At which pressure does the minimum direct gap of La2Ti3Ag2O10 (I4/mmm) reach 1.853 eV, within 0.005 eV? Calculations with LDA in CP2K 2026.2 answer the question. Calculations are available only at 0, 2.5, 5, 7.5 and 10 GPa.

Starting at 0 GPa, the result is 1.877 eV.

At the first setting, which lies at the edge of the range, the value was too high. The search continues on the only side left, with 2.5 GPa, and the result is 1.850 eV.

That is close enough to the target of 1.853 eV, and the search stops here.

By interpolation between the runs, the setting for exactly 1.853 eV is about 2.22 GPa.